## Looking among crystals that contain phosphorus for one with a given effective electron mass

Among 9 crystals that contain phosphorus, which one reaches an effective electron mass of 0.095 mₑ, within 0.010 mₑ? Candidates are calculated one by one with HSE06 in the unnamed code. The table below lists the band gap of each candidate, as known from earlier calculations.

```
candidate          band gap (eV)
Ba3ZnP2O (P4/mmm)           1.21
Ga6SbAsP4 (C222)            1.52
Zn2Sn2Sb3P (C2)             0.58
GaAlP2 (P3m1)               2.30
AlIn2AsP2 (Cm)              1.71
AlInAsP (P3m1)              1.60
GaIn2AsP2 (Cm)              1.20
ZnSnSbP (Cc)                0.88
Zn2Sn2SbP3 (C2)             1.06
```

Among crystals that contain phosphorus, a larger band gap mostly goes with a larger effective electron mass, at least in earlier results. That is a useful guide here.

First up is Ba3ZnP2O, which gives 0.470 mₑ.

To bring the value down, Zn2Sn2Sb3P is next, as its band gap is smaller (0.58 eV). The result is 0.044 mₑ.

Since the result is below the target, I picked ZnSnSbP, with a larger band gap of 0.88 eV, and got 0.062 mₑ.

The value falls short, so the choice falls on Zn2Sn2SbP3, which has a larger band gap of 1.06 eV. It gives 0.091 mₑ.

This crystal matches 0.095 mₑ within tolerance, which ends the search.